We searched 11 films with (100) faces for one with an ionisation energy of 9.48 eV, to within 0.10 eV. Candidates were calculated one after the other with PBEsol in GPAW. From earlier calculations, the band gap of each candidate is known. We list these values here.

```
candidate        crystal structure                     film  band gap (eV)
Si2GeC(100)                 Pmn2_1                    8.5 Å           0.32
TaAlO4(100)                   C2/m                    5.8 Å           4.38
MgF2(100)                   rutile                    4.6 Å           6.51
ScAlO3(100)                   C2/m                    6.2 Å           4.48
Zn2HgSe3(100)                 Imm2                    6.1 Å           1.43
Al3In2AsP4(100)               Imm2                    8.0 Å           1.31
BaHfTe3(100)                  Pnma                    8.0 Å           0.92
NbAlO4(100)                   P2_1                   14.6 Å           2.39
SiO2(100)                 P4_12_12                    7.5 Å           5.50
SnPbOF2(100)                  Pmmn                   11.9 Å           2.44
Ga3InO6(100)                     –  12 Å, In at the surface           2.12
```

The choice is guided by earlier results for films with (100) faces: those with a larger band gap mostly also have a higher ionisation energy. Starting with Zn2HgSe3(100), we obtain an ionisation energy of 5.57 eV. Since the result is too low, we moved to a larger band gap and calculated MgF2(100) (6.51 eV), obtaining 9.42 eV. This crystal is the one we were looking for, and the search ends here.